### Finding the pressure that gives Pd2Ge (P6_3/mmc) a chosen volume per atom

This part searches for a value of the pressure that brings the volume per atom of Pd2Ge (P6_3/mmc) to 15.12 Å³. Results within 0.06 Å³ count as a match. The method is revPBE, and the program is SIESTA 5.4.2. The set of possible settings is 0, 3, 6 and 12 GPa, and no others can be run.

The first run, at 3 GPa, gives 15.45 Å³. So far the result is too high. Since pressure lowers the volume per atom, the next setting should be 12 GPa. The run with 12 GPa gives 14.65 Å³. I drew a straight line through the last two results. It meets the target at about 6.7 GPa. The nearest setting is 6 GPa, which gives 15.16 Å³. This result is within the tolerance of the target. The search ends here.